Searching crystals that contain gallium for a target isotopically pure lattice thermal conductivity at 300 K

Which of these 13 crystals that contain gallium has an isotopically pure lattice thermal conductivity at 300 K of 24 W/(m K), within 1 W/(m K)? I calculated the isotopically pure lattice thermal conductivity at 300 K with PET-OMat-S+D3(BJ) in UPET, one candidate at a time.

For each candidate, the Debye temperature from earlier calculations is as follows.

```
candidate    structure  elastic Debye temperature (K)
Ga5InAs6          P3m1                         292.79
Ga4In3Sb7          R3m                         204.48
Ga3InSb4         P-43m                         224.89
GaAs       zinc blende                         318.20
NbGaO4           I-4m2                         416.45
AlGaIn2P4        P-4m2                         350.58
GaInBP3           P3m1                         328.98
YGaN2            P-4m2                         345.58
Ga5InP6           P3m1                         380.78
Ga5AsP4           Imm2                         398.10
Ga7Sb3As4          R3m                         276.18
Al2GaAsP2        I-4m2                         434.79
Ga5InSb6          P3m1                         226.80
```

Earlier results for crystals that contain gallium show that those with a higher Debye temperature mostly have a higher isotopically pure lattice thermal conductivity at 300 K. I used this to guide the choice.

For Ga5InAs6, the first one I calculated, the isotopically pure lattice thermal conductivity at 300 K is 14 W/(m K).

Too low. I moved to YGaN2, whose Debye temperature is higher at 345.58 K, and got 24 W/(m K).

This crystal is the match, and the search is finished after two runs.